## Target phonon-limited hole mobility at 300 K in the strained plane for SiC (zinc blende): search over the biaxial strain in the (111) plane

The aim is to find the biaxial strain in the (111) plane at which SiC (zinc blende) has a phonon-limited hole mobility at 300 K in the strained plane of 108.08 cm²/(V s), to within 4.00 cm²/(V s). Calculations use r2SCAN in VASP 6.6.1. The mobility also draws on other calculations: HSE06 bands from VASP, and GGA electron–phonon couplings from Quantum ESPRESSO. The available settings are -0.5, 0, +0.5 and +1 %. No other settings can be run.

The search begins at 0 %, which gives 175.00 cm²/(V s). The result exceeds the target. With one point the direction is unknown, so we try +0.5 %, which gives 115.39 cm²/(V s).

We go further in the same direction, to +1 %. The result is 106.33 cm²/(V s). This is within the tolerance, so the search ends.